**Screening films with (100) faces that contain tin for a target surface energy**

Which of 11 films with (100) faces that contain tin has a surface energy of 0.54 J/m², to within 0.02 J/m²? To answer this, the surface energy is calculated for one candidate at a time, with PET-OMat-S in UPET. For each candidate, the mean nearest-neighbour distance is already known from previous calculations. These values are collected below.

```
candidate       crystal structure    film  mean nearest-neighbour distance (Å)
BaAu2Sn2(100)              P4/nmm   7.1 Å                                 2.94
BaSn2PbO6(100)              I-42m  11.7 Å                                 2.17
Ag3Sn(100)                   Pmmn  12.2 Å                                 2.97
LaGeSn(100)                 I-4m2   8.7 Å                                 2.84
WSnO4(100)                   Cmmm   3.4 Å                                 2.06
CuAuSn(100)                I4/mmm   8.1 Å                                 2.68
SnO2(100)                  rutile   7.2 Å                                 2.05
LaCu2Sn2(100)              P4/nmm   6.7 Å                                 2.73
Cu3Sn(100)                   Pmmn   8.5 Å                                 2.63
AgAuPdSn(100)              Pmn2_1   9.4 Å                                 2.85
GeSn(100)                    C2/m  10.7 Å                                 2.73
```

Among films with (100) faces that contain tin, a larger mean nearest-neighbour distance has mostly gone together with a lower surface energy in earlier results, and this is used to choose among the candidates.

The search begins with SnO2(100), for which the calculation gives 1.10 J/m². Since the value exceeds the target, the next candidate should have a larger mean nearest-neighbour distance. This is Cu3Sn(100), at 2.63 Å, which yields 0.96 J/m². That is too high, so the next candidate is a crystal with a larger mean nearest-neighbour distance: Ag3Sn(100), whose mean nearest-neighbour distance is 2.97 Å. It gives 0.54 J/m². The result fits the target, so this is the crystal in question. In all, three runs were made.